The search covers 10 crystals of space group Pm-3n, with the aim of finding a shear modulus of 62.4 GPa (tolerance 3.0 GPa). Candidates were calculated one after another with PET-OMat-S in UPET 0.3.1. Earlier calculations give the following values of the volume per atom for the candidates.

```
candidate,volume per atom (Å³)
LiTa3,17.195
PtMo3,15.658
Mo3Si,14.741
TiMo3,16.031
Nb3Ge,17.289
Nb3Ir,17.334
Mn3Ga,11.623
AlMo3,15.254
Ta3Ga,17.560
MoGe3,16.136
```

Earlier results for crystals of space group Pm-3n show that those with a larger volume per atom mostly have a lower shear modulus. This trend guided the choice of candidates.

Starting with Mo3Si, the shear modulus comes out as 133.7 GPa. To lower the result, a candidate with a larger volume per atom was selected: Ta3Ga, with 17.560 Å³. It gives 44.8 GPa. From a straight line through the previous two results, the target corresponds to a volume per atom of about 17.002 Å³. LiTa3, at 17.195 Å³, is nearest among those left. Its result is 44.1 GPa. Against the rule of thumb, LiTa3 lies further from the target. Other factors than the volume per atom evidently matter. The search continues. To raise the result, a candidate with a smaller volume per atom was selected: MoGe3, with 16.136 Å³. It gives 60.5 GPa. This crystal meets the criterion, and the search stops here.